Setting the volume per atom of YCoCuP2 (I-4m2) through the strain along [001] under uniaxial stress

The goal is a volume per atom of 13.48 Å³ for YCoCuP2 (I-4m2), within 0.01 Å³. We look for the strain along [001] under uniaxial stress that gives it. The runs use LDA in SIESTA 5.4.2. There are runs at -4.5, -3, -1.5 and 0 %. Those are the only settings we can use.

Start with 0 %. The value comes out at 13.61 Å³. The value came out too high. What we know is that stretching a crystal usually gives it more volume. So −1.5 % is the sensible next step. It gives 13.54 Å³.

Use the last two points for a linear estimate. That gives about −2.8 %. The available setting nearest to it is −3 %, with 13.48 Å³. This is close enough to 13.48 Å³. We are done, after three runs.